The question is which of 12 crystals that contain chlorine has a density of 7.7 g/cm³, within 0.2 g/cm³. The density is calculated for one candidate at a time with PBE+D3(BJ) in GPAW 26.7.0. The mean atomic mass, known beforehand for all candidates, is given in the table below.

| candidate | structure | mean atomic mass (u) |
|---|---|---|
| AuCl | P4_2/ncm | 116.2 |
| HfCdCl6 | R3 | 63.0 |
| NaSbI2Cl2 | P3m1 | 78.2 |
| AgBiAsCl | R3m | 106.8 |
| AlCuCl2F2 | P4mm | 33.2 |
| K2CaH2Cl2 | P4/mmm | 27.3 |
| GaInBiCl | P6_3mc | 107.2 |
| ZnCdAsCl | R3m | 72.0 |
| AgSbPCl | Amm2 | 74.0 |
| Na2CaH2Cl2 | P4/mmm | 22.7 |
| ZnCd2Cl6 | P-3m1 | 55.9 |
| HgSCl | P2_1/m | 89.4 |

Earlier results for crystals that contain chlorine show that those with a higher mean atomic mass mostly have a higher density, which helps guide the choice of the next candidate.

First up is ZnCdAsCl, with a result of 4.4 g/cm³.

As the result lies below the target, the search continues with AuCl, where the mean atomic mass is higher at 116.2 u, and obtains 7.8 g/cm³.

This crystal fits the requirement, so no further candidates need to be checked.